Identifying a crystal with a specified elastic constant C44 among crystals that contain barium

Calculations with MACE-MPA-0 in MACE 0.3.16 were used to find which of 13 crystals that contain barium has an elastic constant C44 of 65.6 GPa, within 2.0 GPa. We calculated one candidate at a time.

The mean nearest-neighbour distance of each candidate is known from earlier calculations and is listed below.

| candidate | mean nearest-neighbour distance (Å) |
|---|---|
| Ba2ZrNbO6 (Fm-3m) | 2.25 |
| PaBa2NdO6 (Fm-3m) | 2.40 |
| Ba2HfTe4 (I4/mmm) | 3.01 |
| KBaNbSnO6 (F-43m) | 2.21 |
| Ba2TaRuO6 (P4/mmm) | 2.18 |
| Ba2TaFeO6 (P4/mmm) | 2.17 |
| Ba2ScBiO6 (P4/mmm) | 2.28 |
| BaRu2PbO6 (P4/mmm) | 2.17 |
| BaSrIrO4 (I4mm) | 2.19 |
| BaMgSe2 (R-3m) | 2.97 |
| Ba2AlSbO6 (Fm-3m) | 2.17 |
| Ba2InOsO6 (Fm-3m) | 2.20 |
| BaZn2AsP (P3m1) | 2.66 |

Among crystals that contain barium, a larger mean nearest-neighbour distance mostly goes with a lower elastic constant C44, according to earlier results. We use this to guide the search.

1. Ba2TaFeO6 was calculated first and gave an elastic constant C44 of 84.4 GPa.
2. To lower the result, the next candidate needed a larger mean nearest-neighbour distance. PaBa2NdO6, with 2.40 Å, gave 36.7 GPa.
3. A straight line through the last two results puts the target at a mean nearest-neighbour distance of about 2.26 Å. Of the remaining candidates, Ba2ZrNbO6 comes nearest, at 2.25 Å, and it gave 64.5 GPa.

It is therefore the crystal that was looked for. The search required three runs.